The search covers 14 aluminium-doped crystals that contain carbon, with the goal of a maximum gap near the Fermi level of 1.081 eV to within 0.060 eV. Candidates are calculated one by one with PBEsol as implemented in GPAW.

For each candidate, the distance to the site's neighbours has already been calculated. These values are given in the table that follows.

```
candidate  crystal structure                                                              defect  mean distance to neighbours (Å)
SiC                   P6_3mc  Al-doped, +1% biaxial strain in the (0001) plane, cell of 32 atoms                            1.986
TiSi4C5                   Cm                                          Al-doped, cell of 30 atoms                            2.013
Si5SnC6                   Cm                                          Al-doped, cell of 24 atoms                            1.996
SiCO4                   P2_1                                          Al-doped, cell of 24 atoms                            1.756
Si3PbC4                 P3m1                                          Al-doped, cell of 32 atoms                            2.007
Si5PbC6                 P3m1                                          Al-doped, cell of 36 atoms                            2.027
SnC              zinc blende                                          Al-doped, cell of 32 atoms                            2.053
GeC                   P6_3mc  Al-doped, −2% biaxial strain in the (0001) plane, cell of 32 atoms                            1.972
SiPbC2                 P-4m2                                          Al-doped, cell of 32 atoms                            2.041
Si7Ge6C                   R3                                          Al-doped, cell of 28 atoms                            2.437
ZrSiC2                P6_3mc                                          Al-doped, cell of 32 atoms                            2.061
Si4SnC5                 P3m1                                          Al-doped, cell of 40 atoms                            2.002
LiC                     Immm                                          Al-doped, cell of 32 atoms                            1.863
Sn2PbC3                 P3m1                                          Al-doped, cell of 24 atoms                            2.066
```

Earlier results for aluminium-doped crystals that contain carbon indicate that the distance to the site's neighbours and the maximum gap near the Fermi level mostly move in opposite directions. Candidates with a larger distance to the site's neighbours are therefore expected to have a smaller maximum gap near the Fermi level.

The first candidate is Al-doped ZrSiC2, whose maximum gap near the Fermi level comes out as 0.819 eV. The value falls short of the target. The next choice is Al-doped Si5PbC6, which has a smaller distance to the site's neighbours of 2.027 Å, and the calculation gives 1.068 eV. This is close enough to the target of 1.081 eV, and the search among the crystals ends here.